Among 10 crystals that contain copper, one with a density of 4.95 g/cm³, within 0.08 g/cm³, is sought. Each candidate gets a separate PET-OMat-S calculation in UPET.

Known mean atomic masses of the candidates:

<table>
<tr><th>candidate</th><th>mean atomic mass (u)</th></tr>
<tr><td>MgCu2 (P6/mmm)</td><td>50.5</td></tr>
<tr><td>YCu2Ge2 (I4/mmm)</td><td>72.3</td></tr>
<tr><td>Ga2CuO4 (spinel)</td><td>38.1</td></tr>
<tr><td>VCuS2 (P-3m1)</td><td>44.7</td></tr>
<tr><td>MgCuN (half-Heusler)</td><td>34.0</td></tr>
<tr><td>Cu4HN (P-43m)</td><td>44.9</td></tr>
<tr><td>NaCuS (P4/nmm)</td><td>39.5</td></tr>
<tr><td>TiNbAl2Cu4 (P4/mmm)</td><td>56.1</td></tr>
<tr><td>Al8Co3Cu3Rh2 (Pmm2)</td><td>49.3</td></tr>
<tr><td>Al2CoCu (P2_1)</td><td>44.1</td></tr>
</table>

Within crystals that contain copper, earlier results indicate that the density is mostly higher where the mean atomic mass is higher. This guides which candidate comes next.

The first run, on Ga2CuO4, yields 5.89 g/cm³. Since the result lies above the target, MgCuN comes next, with a lower mean atomic mass of 34.0 u. Its value is 4.97 g/cm³. This is the crystal the search was looking for.